**Target ionisation energy within a group of films that contain platinum**

Target: an ionisation energy of 2.8 eV, within 0.2 eV. Candidates: 9 films that contain platinum. Each is calculated in turn with r2SCAN in GPAW.

Band gap for each candidate, from earlier calculations:

| candidate | crystal structure | film | band gap (eV) |
|---|---|---|---|
| Cs2PtBr6(110) | Fm-3m | 11.3 Å | 1.6 |
| PtS(101) | P4_2/mmc | 12.1 Å | 0.7 |
| K2PtBr6(111) | Fm-3m | 6.1 Å | 1.8 |
| Cs2PtC2(11-20) | P-3m1 | 8.6 Å | 0.9 |
| Na2PtC2(11-20) | P-3m1 | 4.5 Å | 1.0 |
| Rb2PtI6(111) | Fm-3m | 12.9 Å | 0.9 |
| Rb2PtC2(11-20) | P-3m1 | 5.5 Å | 0.7 |
| Cs2PtI6(111) | Fm-3m | 19.5 Å | 0.9 |
| PdPtAs4(001) | P2_1/c | 6.0 Å | 0.3 |

For films that contain platinum, band gap and ionisation energy mostly rise together: a larger band gap, a higher ionisation energy. This guides which candidate comes next. Starting with K2PtBr6(111) gives an ionisation energy of 6.6 eV. This is too high. The next candidate is Cs2PtC2(11-20), whose band gap is smaller, at 0.9 eV. It gives 2.1 eV. A linear estimate from the last two results gives a band gap of about 1.0 eV. The nearest candidate left is Na2PtC2(11-20) (1.0 eV). Result: 2.8 eV. That matches 2.8 eV. Search done after three runs.